The question is: what pressure brings the density of GeSn2C3 (P3m1) to 6.410 g/cm³, to within 0.030 g/cm³? The calculations use rev-vdW-DF2 in VASP. Only the following settings can be used in a run: 0, 2, 4, 6 and 8 GPa.

The first setting tried is 0 GPa, which gives 6.257 g/cm³. The next run uses 2 GPa and gives 6.424 g/cm³. This choice follows from two facts: the value so far is too low, and pressure raises the density. The result meets the target of 6.410 g/cm³ within the tolerance. The search stops here. Exactly 6.410 g/cm³ would lie at about 1.83 GPa, by interpolation between the runs.